Goal: find the biaxial strain in the (001) plane at which CsPbBr3 (cubic perovskite) has a minimum direct gap of 1.12 eV, within 0.01 eV. We use PBEsol calculations in FLEUR MaX-R8.1. The structures used here come from an earlier relaxation with LDA. The data set covers -0.75, 0, +0.75 and +1.5 % and no other settings.

The search begins at 0 %, with a result of 1.23 eV.

Too high. A single run gives no direction, so we try -0.75 %. The result is 1.12 eV. This is close enough to 1.12 eV. The search is complete.